For Al2InN3 (Cmc2_1), the share of Al replaced by Ga is varied until the band gap is within 0.06 eV of 2.33 eV. The runs use PBE in VASP 6.6.1. The crystal structures were relaxed with PBEsol before these calculations. Results can be obtained for 0, 25, 50, 75 and 100 %, and for no setting in between or beyond.

A first run at 75 % yields 1.38 eV. The result lies below the target. With only one run the trend is unknown, so 50 % is tried next and gives 1.72 eV. A linear estimate based on the last two runs gives roughly 5 %. The next run uses 0 %, nearest to that, and yields 2.31 eV. The result lies close enough to the target of 2.33 eV, so no further run is needed.